### Crystals that contain selenium: locating a target minimum direct gap

Among 14 crystals that contain selenium, which has a minimum direct gap of 2.134 eV, within 0.100 eV? We calculate the minimum direct gap for one candidate after another with PBE0 in VASP 6.6.1. The geometries used here come from an earlier relaxation with r2SCAN. Known values of the mean atomic mass for the candidates are as follows.

| candidate | structure | mean atomic mass (u) |
|---|---|---|
| Mg6Se5S | R3 | 47.73 |
| Cu2ZnSnSe4 | I-4 | 78.38 |
| Cs2GeSe3 | C2/m | 95.89 |
| Zn7Se3S4 | R3m | 58.77 |
| Zn2TeSe | R3m | 84.33 |
| CdHg4Se5 | Imm2 | 130.96 |
| Zn4Te3Se | P-43m | 90.41 |
| MgSe | wurtzite | 51.64 |
| Cd4Te3Se | P-43m | 113.93 |
| BaSe3 | P4/mbm | 93.56 |
| ZrHfTi2Se8 | C222 | 83.10 |
| Hg4Te3Se | P-43m | 158.02 |
| Hg5SeS4 | I-4m2 | 121.02 |
| Mg3ZnSe4 | P-43m | 56.77 |

Among crystals that contain selenium, a higher mean atomic mass mostly goes with a smaller minimum direct gap, according to earlier results. The search uses this rule.

1. We begin with Zn7Se3S4 and obtain 3.243 eV.
2. This result is too high. A crystal with a higher mean atomic mass is tried next. That is Zn2TeSe, with a mean atomic mass of 84.33 u. It gives 2.170 eV.

The search therefore ends with this crystal.